# Crystals of four elements: identification of a crystal with a specified effective hole mass

Among 13 crystals of four elements, a crystal with an effective hole mass of 3.05 mₑ, within 0.06 mₑ, was sought. The effective hole mass was calculated for one candidate at a time with GLLB-SC in GPAW 26.7.0. All crystal structures were relaxed beforehand with r2SCAN.

The table below lists the band gap of each candidate as known from earlier calculations.

```
candidate           band gap (eV)
Zn2Pb2SeS3 (P3m1)           1.780
Li5PS4Cl2 (Amm2)            4.731
ZnCd3Te2Se2 (Cm)            1.110
Mg3Zn2Pb3S8 (C2/m)          1.886
Cd6TeSe4S (Cm)              1.109
Si2GeSnO8 (P3)              6.669
ZnCd3Te3Se (Amm2)           1.266
Cd6Te3Se2S (P3m1)           0.670
Zn4TeSeS2 (Pm)              1.804
Y2Sc3Al3N8 (Cm)             2.420
ZnHgSeS (P3m1)              0.949
Zn2BeHg3S6 (Cm)             1.439
Mg2Cd4Se3S3 (P3m1)          2.184
```

The choice of candidates relied on earlier results for crystals of four elements, in which the effective hole mass is mostly larger where the band gap is larger.

Starting with ZnCd3Te3Se, the effective hole mass comes out as 0.21 mₑ. This is below the target, so a crystal with a larger band gap was chosen next: Li5PS4Cl2, whose band gap is 4.731 eV. It gives 1.62 mₑ. To raise the result, a candidate with a larger band gap was selected: Si2GeSnO8, with 6.669 eV. It gives 3.01 mₑ. With this result within the tolerance, the search is complete. It required three runs.